It is to be found which of 11 crystals that contain chlorine reaches a density of 3.1 g/cm³ to within 0.1 g/cm³. For this, PBE calculations in VASP 6.6.1 are run on one candidate at a time.

Each candidate is listed below with its mean atomic mass, which was known beforehand.

```
candidate         structure  mean atomic mass (u)
RbCrCl3    cubic perovskite                  48.8
InPtCl3    cubic perovskite                  83.2
Pb3Cl2                P-62m                 138.5
BaGaSiCl                R3m                  67.6
H3ClO                   R3m                  10.9
LiCl                     Cm                  21.2
NbCrCl               P4/nmm                  60.1
LiCl                    R3m                  21.2
Rb2ClF                 R-3m                  56.3
Ti2Cl                 P-3m1                  43.7
GeCl3                I4/mmm                  44.7
```

Earlier results for crystals that contain chlorine show that those with a higher mean atomic mass mostly have a higher density. This trend is used to guide the choice of candidates.

A first calculation was made for LiCl (R3m), giving 1.7 g/cm³. The value is too low. The search moves to a higher mean atomic mass. For Rb2ClF, with 56.3 u, the result is 3.1 g/cm³. This crystal is therefore taken to be the one sought, and the search is concluded after two runs.